Which of 10 crystals of two elements has a minimum direct gap of 2.997 eV, within 0.070 eV? The minimum direct gap is calculated with SCAN in VASP 6.6.1, one candidate at a time.

For guidance, the known mean atomic mass of each candidate appears in the following table.

| candidate | mean atomic mass (u) |
|---|---|
| TlCl (CsCl type) | 119.9 |
| SiSe2 (P3_221) | 62.0 |
| Si9Ge (Cm) | 32.5 |
| GaP (wurtzite) | 50.3 |
| ZnO (wurtzite) | 40.7 |
| Ga2O3 (R3m) | 37.5 |
| MgO (zinc blende) | 20.2 |
| PtSe (P4_2/mmc) | 137.0 |
| SiS2 (P3_221) | 30.7 |
| PbS (P6_3/mmc) | 119.6 |

Guiding the choice is a trend from earlier results for crystals of two elements: those with a higher mean atomic mass mostly have a smaller minimum direct gap.

1. Starting with TlCl gives 2.425 eV.
2. That is too low, so a crystal with a lower mean atomic mass is next: PbS, whose mean atomic mass is 119.6 u. It gives 1.609 eV.
3. Contrary to the rule of thumb, PbS takes the result away from the target, showing that mean atomic mass is not the whole story. Searching continues. Since the result falls short of the target, SiSe2 follows, with a lower mean atomic mass of 62.0 u, and yields 2.171 eV.
4. Below target, so the search moves to a lower mean atomic mass: SiS2 at 30.7 u gives 3.025 eV.

That matches the target of 2.997 eV, so this is the crystal the search was looking for. Total: four runs.